For Al2PN (R3m), the biaxial strain in the (0001) plane giving a strain normal to the plane of 1.080 % within 0.100 % is located with PET-OMat-S+D3(BJ) calculations in UPET 0.3.1. Runs are restricted to -2, -1, +1 and +2 %, and no other settings can be used.

At +1 %, a value of −0.566 % is obtained. It is known that a crystal that is stretched in a plane usually gets thinner across it. With the current value too low, −1 % was therefore chosen next, and 0.514 % was obtained.

The linear estimate based on the last two runs is −2.0 %. Taking the nearest available setting, −2 %, yields 1.030 %. This is within the tolerance, and the search ends.